We search for the biaxial strain in the (100) plane that sets the minimum optical phonon frequency of Li2SiO3 (Cmc2_1) to 216.98 cm⁻¹ within 0.50 cm⁻¹. Each run uses LDA in the unnamed code. Calculations are available only at -2.4, -1.6, -0.8 and 0 %.

At 0 %, the first calculation yields 207.20 cm⁻¹.

The first run used a setting at one end of the range and gave a value that is too low. Only settings on one side remain. The next run therefore uses −1.6 %, which gives 213.43 cm⁻¹.

A linear estimate from the last two runs points to about −2.51 %. We run the closest available setting, −2.4 %. This yields 216.67 cm⁻¹.

This agrees with the target within the tolerance, and the search ends.